Which of 13 crystals of space group P2_1/m has a band gap of 0.75 eV, within 0.04 eV? To find out, we calculate the band gap with rev-vdW-DF2 in VASP 6.6.1, one candidate at a time. We begin with what earlier calculations tell us: the mean nearest-neighbour distance of every candidate, shown in the table below.

| candidate | mean nearest-neighbour distance (Å) |
|---|---|
| MoO3 | 1.77 |
| HfPtSe4 | 2.58 |
| HfTeS | 2.65 |
| Pb3TeO6 | 2.06 |
| ZrTe2S | 2.73 |
| Sn2Se3S | 2.68 |
| HfS2 | 2.56 |
| Tl4O3 | 2.38 |
| Ge3SnSe4 | 2.67 |
| Sn3S2 | 2.70 |
| TiPtSe4 | 2.53 |
| GeSnTe2 | 2.97 |
| Mo2SeS3 | 2.43 |

To choose among the candidates, we relied on a trend seen in earlier results for crystals of space group P2_1/m: a larger mean nearest-neighbour distance mostly goes with a smaller band gap. We begin the search with Ge3SnSe4 and obtain a band gap of 0.48 eV. That lies below the target, so we move to TiPtSe4, which has a smaller mean nearest-neighbour distance of 2.53 Å. The calculation gives 0.00 eV. The result for TiPtSe4 moved away from the target, against the rule of thumb. So the mean nearest-neighbour distance is not all that counts, and we continue the search. Since we are below the target, we look for a smaller mean nearest-neighbour distance. For Pb3TeO6 it is 2.06 Å, and the result is 1.08 eV. Since we are above the target, we look for a larger mean nearest-neighbour distance. For Tl4O3 it is 2.38 Å, and the result is 0.73 eV. This crystal is therefore the one we set out to find, with 0.75 eV as the target, and no further candidates needed checking.